Finding the pressure that gives NaF (rock salt) the wanted band gap

At what pressure does NaF (rock salt) reach a band gap of 6.63 eV, within 0.04 eV? To find out, I run calculations with PBEsol in FLEUR. These calculations start from structures relaxed earlier with r2SCAN. The setup allows runs at 0, 3, 6 and 9 GPa, with no settings in between or beyond these.

The first run, at 0 GPa, gives 6.35 eV.

The starting point was the extreme setting, and the value it produced was too low. Because no setting lies further out, the remaining candidates are all on one side. Running 3 GPa gives 6.64 eV.

The target of 6.63 eV is now met within the tolerance, so the search ends after two runs.